Which share of Te replaced by S puts the lattice parameter b of YTlTe2 (R-3m) where I want it

I want to find the share of Te replaced by S at which the lattice parameter b of YTlTe2 (R-3m) reaches 4.06 Å, within 0.02 Å, using PBEsol calculations in Quantum ESPRESSO 7.5. I can only run the calculations at 0, 25, 50, 75 and 100 %.

I started at 0 % and got 4.36 Å. My starting point was already at the end of the range, and the result there was too high. That leaves only one direction to go, so the next run was 25 %, which gave 4.26 Å.

The last two runs, joined by a straight line, point to about 75 %. The closest I can take is 75 %, which gives 4.06 Å. Close enough to 4.06 Å. Search done.